The target is a maximum zone-centre phonon frequency without LO shift of 511 cm⁻¹ ± 30 cm⁻¹. Among 10 crystals of three elements, candidates are calculated one by one using SevenNet-l3i5+D3(BJ) (SevenNet). Earlier calculations give the volume per atom of each candidate:

```
candidate	structure	volume per atom (Å³)
Ta3Nb3Br16	Cm	25.462
NaInBr4	P3m1	27.878
Sc4InN5	C2/m	11.519
ZnSnO2	P4/nmm	15.007
YAlN2	C2/m	11.718
Ga2SiO5	Pnnm	11.864
LiAsO2	R-3m	10.309
HfMoO5	Pmn2_1	14.528
Ga3In2N5	R3m	13.182
AlNO4	P3_221	10.426
```

The selection is guided by earlier results for crystals of three elements: in these, the maximum zone-centre phonon frequency without LO shift mostly falls as the volume per atom rises. Initial candidate: LiAsO2, with 559 cm⁻¹. Since the result is too high, the next candidate has a larger volume per atom. Sc4InN5, with 11.519 Å³, gives 623 cm⁻¹. For Sc4InN5, the deviation from the target increased against expectation. Volume per atom alone does not determine the outcome. The next candidate, HfMoO5, has a larger volume per atom of 14.528 Å³, chosen because the last result was too high. Its result is 864 cm⁻¹. HfMoO5 departs from the assumed trend, so factors other than volume per atom also contribute. The search continues. Since the result is too high, the next candidate has a larger volume per atom. Ta3Nb3Br16, with 25.462 Å³, gives 280 cm⁻¹. The result is too low. Next is a crystal with a smaller volume per atom: ZnSnO2, with 15.007 Å³. It gives 503 cm⁻¹. This crystal is therefore identified as the one sought, and no further candidates are examined.